At which biaxial strain in the (100) plane does the volume per atom of Ti2VCN2 (C2/m) come to 9.11 Å³, within 0.01 Å³? This is found out here by a series of calculations with PBEsol, carried out in VASP. For this question, the settings at which runs can be carried out are -1.5, -1, -0.5 and 0 %, and no others.

The first run is made at 0 %, and a value of 9.19 Å³ is obtained. The result obtained so far is too high. This can be corrected by using the fact that stretching a crystal usually gives it more volume. On that basis -0.5 % is chosen, giving 9.13 Å³. The direction of the last step was correct, but a larger change is needed. The calculation is therefore repeated at -1.5 %, and 9.01 Å³ is found. The target is enclosed by the results at -1.5 % and -0.5 %. For this reason -1 %, between them, is tried next. It gives 9.07 Å³. Settings -1 % and -0.5 % are neighbours, and their results enclose the target, 9.11 Å³. Neither of them is close enough, so the search ends without a match. The best result, 9.13 Å³, is given by -0.5 %. By linear interpolation, the target would be reached at about -0.67 %.